Goal: a band gap of 0.8 eV, within 0.2 eV, among 8 crystals of space group P-43m. Method: MS2 in GPAW, applied to one candidate after another.

For each candidate, earlier calculations provide the formation energy. These values are collected below.

| candidate | formation energy (eV/atom) |
|---|---|
| VCu3Se4 | -0.4364 |
| Na3LiI4 | -1.3867 |
| Na3LiCl4 | -1.8775 |
| VCu3Te4 | -0.2261 |
| GaB3P4 | -0.2505 |
| VCu3S4 | -0.5618 |
| In4SbAs3 | -0.1827 |
| Al3GaP4 | -0.6821 |

Earlier results on crystals of space group P-43m help here. Where the formation energy is higher, the band gap is mostly smaller. The next candidate is chosen on this basis.

We start with In4SbAs3. The result is 0.0 eV. The result is too low. VCu3Se4 has a lower formation energy, namely -0.4364 eV/atom. It comes out at 1.1 eV. Linear estimate from the last two results: formation energy about -0.3672 eV/atom. Closest remaining candidate GaB3P4 (-0.2505 eV/atom) gives 0.8 eV. The target was 0.8 eV. This crystal meets it, so the search stops here.